### Matching a wanted maximum zone-centre phonon frequency without LO shift within crystals of space group Pmm2

The maximum zone-centre phonon frequency without LO shift should be 126.0 cm⁻¹, within 10.0 cm⁻¹. Candidates: 10 crystals of space group Pmm2, calculated in turn with MACE-MPA-0 in MACE. Candidates with their known mean atomic mass:

```
candidate      mean atomic mass (u)
Ti2CuPd                        66.4
Ni3Au3Sn2                     125.6
Mn2FeCo3Ni6                    57.9
SnPb7                         196.1
YSc6GaN8                       33.8
Ti2Al6Co2NiCu                  41.5
ZrTi2VSi8                      38.5
ZnIn2Pd                       100.4
Al3Ga3As5N                     56.6
TaVN2                          65.0
```

In earlier results for crystals of space group Pmm2, mean atomic mass and maximum zone-centre phonon frequency without LO shift mostly move in opposite directions: a higher mean atomic mass goes with a lower maximum zone-centre phonon frequency without LO shift. The next candidate is chosen on that basis.

The first candidate is TaVN2. Its maximum zone-centre phonon frequency without LO shift comes out as 498.9 cm⁻¹. Too high, so a crystal with a higher mean atomic mass is next: SnPb7 (mean atomic mass 196.1 u). It gives 128.9 cm⁻¹. This crystal is the one that was looked for, and the search ends.